The aim is to find, among 12 crystals that contain rhenium, a crystal whose mean nearest-neighbour distance equals 2.4838 Å to within 0.0100 Å. Candidates are evaluated successively by rev-vdW-DF2 calculations with VASP. Known values of mean atomic mass for the candidates are given below.

```
candidate,structure,mean atomic mass (u)
NbReTe2Se2,P-6m2,115.4
Re3MoTe8,P-6m2,139.6
ReWMo2Te8,Pmm2,131.9
TiReTe4,P-6m2,124.1
ReW3S8,P-6m2,82.9
ReMoS4,C2/m,68.4
ReMoTe4,P-6m2,132.1
Re3WTe8,Imm2,146.9
NbReSe2S2,P3m1,83.5
ReMoSe2S2,P-6m2,84.0
ReTeS,P-6m2,115.3
Re2TeSe3,P3m1,122.8
```

Among crystals that contain rhenium, previous calculations indicate that a higher mean atomic mass generally accompanies a larger mean nearest-neighbour distance, and the selection is made accordingly.

Calculation of the mean nearest-neighbour distance of TiReTe4, the first candidate, gives 2.7441 Å. The value lies above the target. The next candidate, ReW3S8, has a lower mean atomic mass of 82.9 u and gives 2.4139 Å. The linear estimate based on the preceding two results gives a mean atomic mass of roughly 91.6 u. We therefore calculate ReMoSe2S2 (84.0 u), the closest remaining candidate, and obtain 2.4800 Å. This crystal is therefore the one sought, and the search ends after three runs.